Here the question is which of 9 crystals with the wurtzite structure reaches a lattice parameter a of 2.66 Å, within 0.06 Å. We answer it by calculating one candidate after another with TM in VASP. Each candidate's mean atomic mass is known in advance, as the following table shows.

| candidate | mean atomic mass (u) |
|---|---|
| InSb | 118.29 |
| BSb | 66.28 |
| MgS | 28.18 |
| BP | 20.89 |
| BeO | 12.51 |
| HgTe | 164.09 |
| HgS | 116.33 |
| MgTe | 75.95 |
| AlN | 20.49 |

For crystals with the wurtzite structure, earlier results link a higher mean atomic mass to a larger lattice parameter a in most cases, and the search relies on this link. We begin with HgTe and obtain 4.61 Å. To bring the result down, the next candidate is BP, whose mean atomic mass of 20.89 u is lower. It gives 3.17 Å. The value lies above the target, and BeO, with a lower mean atomic mass of 12.51 u, comes next. The calculation yields 2.69 Å. This crystal fits the target of 2.66 Å, and the search concludes after three runs in total.